**Tuning the mean nearest-neighbour distance of Hf8O13 (R-3) by biaxial strain in the (10-10) plane**

The aim is to find the biaxial strain in the (10-10) plane that gives Hf8O13 (R-3) a mean nearest-neighbour distance of 2.0889 Å, to within 0.0010 Å. Runs with PBE in VASP settle the question. Runs are available only at the following settings: -1.6, -0.8, 0, +0.8 and +1.6 %.

The search starts at 0 %, which gives 2.0840 Å. At this point the value is too low. We know that stretching a crystal usually moves its atoms apart. Following that, the next choice is +1.6 %, and the result is 2.0957 Å.

Drawing a straight line through the last two results puts the target near +0.67 %. The closest setting on offer is +0.8 %, and it gives 2.0896 Å. That is within the tolerance of the target, so the search ends after three runs in total.

All runs from this section are collected below, in the order in which they were made.

```
strain (%)  mean nearest-neighbour distance (Å)
0                                        2.0840
1.6                                      2.0957
0.8                                      2.0896
```